The target was a band gap of 3.016 eV, within 0.100 eV, and the candidates were 11 crystals that contain sulfur. I calculated them one at a time with HSE06 in VASP. All structures had been relaxed with PBE first, and the calculations here were done on those.

Each candidate's mean atomic mass was known in advance and is given here.

```json
[
  {"candidate": "Hg4Te2SeS (Pmm2)", "mean atomic mass (u)": 146},
  {"candidate": "CdZnS2 (P6_3mc)", "mean atomic mass (u)": 60},
  {"candidate": "NaAgH2S2 (Pccm)", "mean atomic mass (u)": 33},
  {"candidate": "Cd3SnSe2S2 (P3m1)", "mean atomic mass (u)": 85},
  {"candidate": "Na3SI (R3m)", "mean atomic mass (u)": 46},
  {"candidate": "K2NaLiAu4S4 (Imm2)", "mean atomic mass (u)": 85},
  {"candidate": "MgCdSeS (Pmm2)", "mean atomic mass (u)": 62},
  {"candidate": "Na2Bi2TeS3 (Cm)", "mean atomic mass (u)": 86},
  {"candidate": "Cd8Te3Se4S (P3m1)", "mean atomic mass (u)": 102},
  {"candidate": "Na3PS4 (I-42m)", "mean atomic mass (u)": 29},
  {"candidate": "Cd3WS6 (Fm-3m)", "mean atomic mass (u)": 71}
]
```

I relied on a trend seen in earlier results for crystals that contain sulfur: a higher mean atomic mass mostly came with a smaller band gap.

My first pick was Na2Bi2TeS3, with a result of 1.723 eV. That was too low, so I took a crystal with a lower mean atomic mass next: CdZnS2, with a mean atomic mass of 60 u. It gave 2.411 eV. A straight line through the last two results put the target at a mean atomic mass of about 37 u. Of the crystals left, NaAgH2S2 came nearest (33 u), and it gave 3.028 eV. That matched the target of 3.016 eV within the tolerance, which made this crystal the answer.